**Matching a specified band gap among crystals of two elements**

Among 10 crystals of two elements, a crystal with a band gap of 1.8 eV (tolerance 0.1 eV) is sought. Each candidate is calculated separately with LDA+SOC in the unnamed code. Known values of mean atomic mass for all candidates:

\begin{tabular}{lrr}
\hline
candidate & structure & mean atomic mass (u) \\
\hline
HgF2 & fluorite & 80 \\
LiI & rock salt & 67 \\
Li2Se & antifluorite & 31 \\
MgTe & wurtzite & 76 \\
Rb2S & antifluorite & 68 \\
CoSb3 & skutterudite & 106 \\
Li2Te & antifluorite & 47 \\
TeO2 & P2\_12\_12\_1 & 53 \\
InAs & zinc blende & 95 \\
Ga2O3 & corundum & 37 \\
\hline
\end{tabular}

Earlier results for crystals of two elements show that those with a higher mean atomic mass mostly have a smaller band gap. This guides the choice of candidates. Run 1, LiI: 3.7 eV. Above target. Selecting a higher mean atomic mass: CoSb3, mean atomic mass 106 u, result 0.1 eV. A straight line through the last two results puts the target at a mean atomic mass of about 88 u. Of the remaining candidates, InAs (95 u) comes nearest. It gives 0.0 eV. Contrary to the guiding assumption, InAs gives a value further from the target. Mean atomic mass alone does not account for the result. Further candidates are calculated. Since the value falls short of the target, the search moves to a lower mean atomic mass. Rb2S, at 68 u, gives 1.8 eV. The result agrees with the target of 1.8 eV within the tolerance. This crystal is therefore the one sought, found after four runs.